This search asks which strain along a shortest lattice vector under uniaxial stress gives TiBr2 (single layer) a minimum direct gap of 0.86 eV, to within 0.01 eV. Each step is an HSE06 calculation in Quantum ESPRESSO. We take the structures as relaxed with r2SCAN and do not relax them again. Only the settings -1.2, 0, +1.2 and +2.4 % are available for calculation.

A first calculation at 0 % yields 0.91 eV. Too high. To find the direction, we add a run at +1.2 % and obtain 0.86 eV. The value falls inside the tolerance around the target, which ends the search after two runs.